This search looks among 13 crystals that contain selenium for a minimum direct gap of 1.8 eV within 0.1 eV. Candidates are taken one by one, and each is calculated with vdW-DF-C09 in SIESTA 5.4.2. The table gives the known mean atomic mass of every candidate.

| candidate | structure | mean atomic mass (u) |
|---|---|---|
| K2Se | antifluorite | 52.39 |
| Mg2SeS | Cm | 39.91 |
| Mg4SnTeSe4 | R3m | 65.94 |
| In4Se3S | P3m1 | 91.03 |
| GeBi2Te2Se2 | R3m | 129.10 |
| PSeS | C2/m | 47.34 |
| ZnHgSeS | P3m1 | 94.25 |
| Hf3SnSe5S3 | P3m1 | 95.43 |
| Mg2SeS | P3m1 | 39.91 |
| In4Te2SeS | P3m1 | 103.19 |
| Zn2SeS | P-4m2 | 60.45 |
| Ge3Te2Se | P3m1 | 92.01 |
| ZrHfSe4 | P2/m | 97.60 |

For crystals that contain selenium, earlier results suggest that the minimum direct gap is mostly smaller where the mean atomic mass is higher. We use this as a guide.

The search begins with Mg2SeS (Cm), for which the minimum direct gap is 2.8 eV. The value is too high. Mg4SnTeSe4, whose mean atomic mass is higher at 65.94 u, comes next and gives 1.5 eV. We next take Zn2SeS, whose mean atomic mass of 60.45 u is closest to the linear estimate of 59.93 u from the last two results. It gives 1.8 eV. This crystal meets the target within the tolerance, and no further candidates need to be checked.